The task was to set the share of Sc replaced by Al so that Sc3InO6 (Cm) had a formation energy of −2.824 eV/atom, within 0.020 eV/atom. Calculations with r2SCAN in VASP 6.6.1 answered it. We could run the calculations at 0, 33.3, 66.7 and 100 % and at no other settings.

At 66.7 %, the first run gave −2.972 eV/atom. That was too low. One run did not show which way to go, so we tried 0 %. It gave −3.298 eV/atom. The linear estimate from the last two runs was about 97 %. The nearest setting we could use was 100 %. There the value was −2.832 eV/atom. That met the tolerance. The search was over after three runs.